Question: which of these 11 crystals of four elements reaches an effective hole mass of 0.56 mₑ, within 0.06 mₑ? We answer it with r2SCAN+rVV10 in VASP 6.6.1, one candidate per run. Structure relaxation was a separate step. It used another method, r2SCAN.

We already know the minimum direct gap of every candidate from earlier calculations:

<table>
<tr><th>candidate</th><th>structure</th><th>minimum direct gap (eV)</th></tr>
<tr><td>Ba3Ti2PbO9</td><td>Cmmm</td><td>2.1</td></tr>
<tr><td>La2AlBiO6</td><td>C2/m</td><td>3.3</td></tr>
<tr><td>Sc3AlInN5</td><td>Cm</td><td>1.8</td></tr>
<tr><td>ZnCdSeS</td><td>P3m1</td><td>1.2</td></tr>
<tr><td>La2ScAl3O9</td><td>P-3m1</td><td>2.6</td></tr>
<tr><td>ZrHfGeO6</td><td>P3m1</td><td>2.7</td></tr>
<tr><td>TiSi2GeO8</td><td>P3m1</td><td>5.1</td></tr>
<tr><td>Ba3MgNb2O9</td><td>P-3m1</td><td>3.4</td></tr>
<tr><td>CsSnI2Br</td><td>P4/mmm</td><td>0.4</td></tr>
<tr><td>Ga2CuAuS4</td><td>I-4</td><td>0.8</td></tr>
<tr><td>MgSiAsP</td><td>I2_12_12_1</td><td>1.5</td></tr>
</table>

Earlier results for crystals of four elements show a pattern. Those with a larger minimum direct gap mostly have a larger effective hole mass. This guides our choice.

1. First we calculate MgSiAsP. Its effective hole mass is 0.31 mₑ.
2. Too low. We move to a larger minimum direct gap and choose Ba3Ti2PbO9, whose minimum direct gap is 2.1 eV. The result is 1.43 mₑ.
3. A straight line through the last two results reaches the target at a minimum direct gap of about 1.6 eV. The nearest remaining candidate is Sc3AlInN5, with 1.8 eV. We get 0.53 mₑ.

The search ends here, after three runs. This is the crystal we looked for.